The question is which of 10 crystals of space group Cm has a shear modulus of 59.78 GPa, within 6.00 GPa. We calculate the shear modulus one candidate at a time, with PET-MAD-S 1.6 in UPET 0.3.1. From earlier calculations we already know the volume per atom of every candidate. They are collected here.

```
candidate      volume per atom (Å³)
Al5In2Sb3AsP3                  25.7
Hg4TeS3                        28.3
Si7Ge3Sn3C                     21.8
Ta2W3CN4                       10.5
ZrHfSi2C4                      12.7
Cd5PbTeSe5                     30.8
GaIn4Sb3P2                     29.7
Ta4WMoC2N4                     11.4
ZnGaAgSe3                      24.2
Ag3Te2C3SN3                    27.1
```

Among crystals of space group Cm, a larger volume per atom has mostly gone with a lower shear modulus in earlier results. We use this to decide which candidate to try.

We start with Hg4TeS3, which gives 12.59 GPa. Since the value is too low, we pick a candidate with a smaller volume per atom. That is Si7Ge3Sn3C, at 21.8 Å³, which yields 46.75 GPa. The value falls short, so we go to ZrHfSi2C4, whose volume per atom of 12.7 Å³ is smaller. We obtain 60.15 GPa. So this is the crystal in question, and no further candidates need to be checked.